Finding the thickness of a film with (11-20) faces that gives CdTe (wurtzite) a target band gap

The aim here is to find the thickness of a film with (11-20) faces at which CdTe (wurtzite) has a band gap of 2.41 eV, within 0.04 eV, using HSE06@PBE calculations in GPAW. Structural relaxation was carried out separately, using PBE, before the properties were calculated. Runs are possible at 4.7, 7, 9.3 and 11.6 Å and at no other setting.

A first calculation at 4.7 Å returns 2.88 eV.

The first run used a setting at the end of the available range, and its result was too high. Only settings on one side therefore remain, and the next to try is 9.3 Å, which gives 2.20 eV.

The target lies between the results at 4.7 Å and 9.3 Å, so the next run is at 7 Å, between the two. It gives 2.41 eV.

The value of 2.41 eV at 7 Å is within tolerance, so the search is complete after three runs.